**Share of O replaced by S as a control of the Young's modulus in Na2O (antifluorite)**

At which share of O replaced by S does the Young's modulus of Na2O (antifluorite) come to 54 GPa, within 3 GPa? We answer this with PET-OMAD-S calculations in UPET. Calculations are available only at 0, 25, 75 and 100 %.

We begin at 25 %, which gives 60 GPa. Since the result exceeds the target and the direction of change is not yet known, a second run follows at 100 %, yielding 40 GPa. The runs at 25 % and 100 % enclose the target. We therefore choose 75 %, between them, which gives 44 GPa. Between 25 % and 75 %, two adjacent settings, the result passes through 54 GPa without either run falling within the tolerance. The search thus ends without a match. The nearest result, 60 GPa, belongs to 25 %, and interpolation places the target at about 44 %.